The question was which of these 14 films that contain zirconium has a density of states near the Fermi level of 0.92 states/eV per atom, give or take 0.04 states/eV per atom. I ran the candidates one by one with r2SCAN in the unnamed code. From earlier calculations, the candidates have the following mean nearest-neighbour distances.

```
candidate	crystal structure	film	mean nearest-neighbour distance (Å)
Zr2TaSiC4(11-20)	P3m1	8.5 Å	2.01
ZrRu(110)	CsCl type	13.7 Å	2.76
ZrHfAg(001)	–	12 Å, Hf at the surface	2.98
Zr2Cu(001)	I4/mmm	22.1 Å	2.84
Zr2Ag(001)	–	12 Å, Zr at the surface	3.00
ZrHfSn(10-10)	P-62m	13.3 Å	2.91
Zr2N(100)	rutile	13.4 Å	2.23
Zr2HfN3(10-10)	–	8 Å, Hf at the surface	2.22
ZrTa2C3(10-10)	P-3m1	8.3 Å	2.08
Zr3O2(10-11)	R-3c	9.2 Å	2.19
ZrTiSi4(110)	F222	8.6 Å	2.52
ZrCoBC(100)	P4/nmm	5.0 Å	1.81
ZrTi2N3(10-10)	P-3m1	10.6 Å	2.05
Zr2TaGe2(100)	P4/mbm	6.9 Å	2.69
```

Among films that contain zirconium, a larger mean nearest-neighbour distance mostly goes with a higher density of states near the Fermi level. That guides the choice here.

Zr2HfN3(10-10) came first, with a result of 0.35 states/eV per atom.

That is too low, so I picked a crystal with a larger mean nearest-neighbour distance: Zr2Cu(001), at 2.84 Å. It gave 1.09 states/eV per atom.

From the last two results, a linear estimate suggests a mean nearest-neighbour distance of about 2.70 Å. So I ran Zr2TaGe2(100), whose mean nearest-neighbour distance of 2.69 Å is closest. That gave 0.91 states/eV per atom.

Zr2TaGe2(100) hits the target at 0.91 states/eV per atom, after three runs.